Finding the pressure that gives Li8PtO6 (R-3) the wanted minimum direct gap

We look for the pressure that brings the minimum direct gap of Li8PtO6 (R-3) to 2.22 eV, with a tolerance of 0.01 eV. The calculations use PBEsol as implemented in SIESTA. The calculations are limited to a fixed set of settings, namely 0, 2.5, 5 and 10 GPa.

We start at 0 GPa, which gives 2.11 eV. With the first run already at an end of the range and its value too low, there was just one direction left to go. Moving that way to 2.5 GPa gave 2.17 eV. From a linear estimate based on the last two runs, the target lies at about 4.6 GPa. Running at 5 GPa, the nearest available setting, yields 2.22 eV. This meets the tolerance, and the search ends here, having taken three runs in total.